The density of Al2Ga5As5P2 (R3m) as a function of strain along [1-100] under uniaxial stress

At what strain along [1-100] under uniaxial stress would the density of Al2Ga5As5P2 (R3m) reach 4.39 g/cm³, within 0.01 g/cm³? Calculations with PBE in VASP were used to find out. Only a fixed set of settings was available for the simulations: -1.5, 0, +1.5 and +3 %.

A first calculation at 0 % yielded 4.36 g/cm³. With the current value too low, the search drew on a basic fact: stretching a crystal usually lowers its density. Following it, the next run was made at -1.5 % and gave 4.39 g/cm³. This result fell within the tolerance, so no further runs were needed. In all, the search took two runs.